The question is at which pressure the maximum zone-centre phonon frequency without LO shift of AlP (zinc blende) reaches 466.6 cm⁻¹, within 2.0 cm⁻¹. Calculations with RPBE+D3 in VASP answer it. The set of accessible settings is limited to 0, 1.5, 3 and 6 GPa.

A first run at 3 GPa gives 451.7 cm⁻¹.

This value is too low. One run does not show which way to go. A second run is therefore made at 0 GPa. It gives 434.2 cm⁻¹.

A straight line through the last two runs reaches the target at about 5.6 GPa. The nearest available setting is 6 GPa. It gives 467.7 cm⁻¹.

This value is within the tolerance around the target of 466.6 cm⁻¹. The search is complete after three runs.